We seek the pressure at which ZrAgTeSe (R3m) has a change in volume per atom of -5.209 %, within 0.300 %. The answer comes from PET-OMAD-S calculations in UPET 0.3.1. We can compute results at 2, 4, 6 and 8 GPa, and at no other setting.

The first run, at 8 GPa, gives -9.457 %. The search started from an extreme setting. That run gave a value that was too low. All remaining settings therefore lie on one side. The next choice was 6 GPa, which gave -7.454 %. The last two runs define a straight line. It meets the target near 3.8 GPa. The nearest setting we can use is 4 GPa, which gives -5.297 %. This is close enough to the target of -5.209 %. The search stops here.